A crystal with a refractive index at 589 nm with excitons of 1.80, within a tolerance of 0.03, is sought among 14 crystals that contain magnesium. Calculations are performed one crystal at a time, with G0W0+BSE in VASP. These calculations start from structures relaxed with a different method, r2SCAN. The mean atomic mass of each candidate is already known and is listed below.

| candidate | structure | mean atomic mass (u) |
|---|---|---|
| MgCN2 | R-3m | 16.08 |
| CaMgC2O6 | R-3 | 18.44 |
| MgTa2O6 | C2/m | 53.58 |
| MgAl2O4 | R3m | 20.32 |
| MgTe | zinc blende | 75.95 |
| MgO | rock salt | 20.15 |
| Mg2TaAlO6 | Fm-3m | 35.25 |
| MgS | P4_2/mnm | 28.18 |
| MgO | CsCl type | 20.15 |
| Mg2AlGa3O8 | R-3m | 29.48 |
| MgGa2O4 | R3m | 32.54 |
| MgO | P4_2/mnm | 20.15 |
| MgZnO2 | P4/mmm | 30.42 |
| MgTe | P4_2/mnm | 75.95 |

Earlier results for crystals that contain magnesium show that those with a higher mean atomic mass mostly have a higher refractive index at 589 nm with excitons. This is used to guide the choice of candidates.

1. The search begins with MgO (CsCl type), giving 1.92.
2. As the last result is too high, MgCN2, with a lower mean atomic mass (16.08 u), was calculated next and gave 1.81.

This is within the tolerance of the target, so this crystal is the one sought, and the search was ended after two runs.